### Matching a target volume per atom across crystals of space group Pnma

This page follows a search among 10 crystals of space group Pnma for a volume per atom of 19.1 Å³, within 0.6 Å³. Each candidate gets its own PBE calculation in VASP 6.6.1. We start from the mean atomic mass, already known for all candidates:

| candidate | mean atomic mass (u) |
|---|---|
| Li3PO4 | 14.47 |
| TbCo2Si | 76.22 |
| Al2SiO5 | 20.26 |
| TaNiSi | 89.24 |
| LaMnPd | 100.09 |
| Er2YCo | 120.59 |
| NbCrP | 58.63 |
| Li3NO4 | 12.35 |
| Cs2Se | 114.93 |
| YCu | 76.23 |

Earlier results for crystals of space group Pnma show that those with a higher mean atomic mass mostly have a larger volume per atom. We use this to guide the choice.

1. We begin with TaNiSi and obtain a volume per atom of 13.5 Å³.
2. Too low, so we pick Er2YCo, with a higher mean atomic mass of 120.59 u, and get 25.1 Å³.
3. From the last two points, a straight line gave about 104.37 u for the mean atomic mass at the target. LaMnPd, with 100.09 u, was nearest among those left and gave 22.3 Å³.

After three runs, no remaining candidate has a mean atomic mass between 89.24 u and 100.09 u, which is where the results and the search rule put the wanted crystal. The closest result comes from LaMnPd, with 22.3 Å³.